The question is which of 11 crystals of space group C2 has a band gap of 1.6 eV, within 0.1 eV. We calculate the band gap with HSE06 in VASP, one candidate at a time.

To guide the choice, the table gives the mean atomic mass of every candidate, which we already have.

| candidate | mean atomic mass (u) |
|---|---|
| Sc2In2P3F3 | 46.9 |
| AlGa3Ru2 | 73.0 |
| TaNb3Ga4O16 | 41.4 |
| Li2Ga2TeS3 | 47.1 |
| Al8Ga2SbAs5P4 | 48.8 |
| Mg2Ge2SbAs3 | 67.5 |
| AlGa3Ag4Te8 | 105.5 |
| Si3Ge3N8 | 29.6 |
| Li2Ga2TeSe3 | 64.7 |
| Li2Ga2TeO3 | 41.1 |
| Zn2Ge2SbP3 | 61.3 |

Earlier results for crystals of space group C2 show that those with a higher mean atomic mass mostly have a smaller band gap. We use this to guide the choice of candidates.

We started with Li2Ga2TeS3, which gives 3.5 eV. That is too high, so the next candidate should have a higher mean atomic mass. We chose AlGa3Ru2, whose mean atomic mass is 73.0 u, and it gives 0.6 eV. From a linear estimate through the last two points, the target corresponds to a mean atomic mass near 64.1 u. The closest candidate left is Li2Ga2TeSe3, at 64.7 u, which yields 2.9 eV. The last two results define a straight line that reaches the target at a mean atomic mass of about 69.4 u. Among those left, Mg2Ge2SbAs3 is closest (67.5 u), and its result is 1.2 eV. After four runs, we stop here without a suitable crystal. To meet the target of 1.6 eV, the mean atomic mass should lie between 64.7 u and 67.5 u, as both our results and the search rule indicate. No remaining candidate has mean atomic mass in that interval. The closest we came was Mg2Ge2SbAs3, with 1.2 eV.